The effective electron mass of crystals that contain beryllium compared with a target value

Using PBE in the unnamed code, we calculate the effective electron mass of 9 crystals that contain beryllium one by one until one reaches 0.290 mₑ, within 0.010 mₑ. Values of the band gap for all candidates, known from earlier calculations, are given here.

| candidate | band gap (eV) |
|---|---|
| Be2AlGa3O8 (Pm) | 3.0 |
| Zn3Be2Te3S2 (Cm) | 0.5 |
| Be3CdTe2S2 (R3m) | 1.4 |
| Zn3Be2Te3Se2 (R3m) | 0.8 |
| BaBe3O4 (P-62c) | 4.3 |
| NaBe2BO3F2 (R32) | 5.6 |
| Be3HgO4 (Amm2) | 1.2 |
| Zn3Be2Te3SeS (Pm) | 0.6 |
| Be2Al3GaO8 (Pm) | 3.8 |

Within crystals that contain beryllium, the effective electron mass has mostly been larger where the band gap is larger, according to earlier results. This rule, limited to crystals that contain beryllium, steers the choice of candidates.

1. The first candidate is NaBe2BO3F2, with an effective electron mass of 0.609 mₑ.
2. That is too high, so the next candidate has a smaller band gap: Be3CdTe2S2, with 1.4 eV. It gives 0.271 mₑ.
3. Since the result lies below the target, we turn to a crystal with a larger band gap. This is Be2AlGa3O8, at 3.0 eV, and it gives 0.381 mₑ.

No crystal was found. Taken together, the computed values and the search rule indicate that the wanted band gap lies between 1.4 eV and 3.0 eV. None of the candidates not yet computed falls there. Of the crystals computed, Be3CdTe2S2 came closest, with 0.271 mₑ.